### A target volume per atom among crystals of three elements

Which of 13 crystals of three elements has a volume per atom of 24.5 Å³, within 0.5 Å³? The volume per atom is calculated with PBE in VASP, one candidate at a time. The table gives the mean atomic mass, already known, for every candidate.

```
candidate,structure,mean atomic mass (u)
PrScO,I4_1md,67
HfTi2S4,P-4m2,57
AlGa2P3,P1,43
LaPSe4,P-6m2,81
Ga4As3N,I4/mmm,65
Zn2BeO3,R-3m,31
NbI2N,P-4m2,90
TiMoGe4,F222,72
Ga3InN4,Pm-3m,48
WSi3N,Pm-3m,56
SrTlBr3,cubic perovskite,106
SmTa3Cl2,R-3m,127
GaPt2F,P6/mmm,120
```

The choice rests on earlier results for crystals of three elements, in which a higher mean atomic mass mostly comes with a larger volume per atom.

First up is HfTi2S4, with a result of 18.9 Å³. Too low, so the search moves to a higher mean atomic mass. LaPSe4, at 81 u, gives 22.6 Å³. Linear estimate from the last two results: a mean atomic mass of about 93 u. The closest remaining candidate is NbI2N, at 90 u, giving 24.4 Å³. This crystal is the one that was looked for, so the search ends here.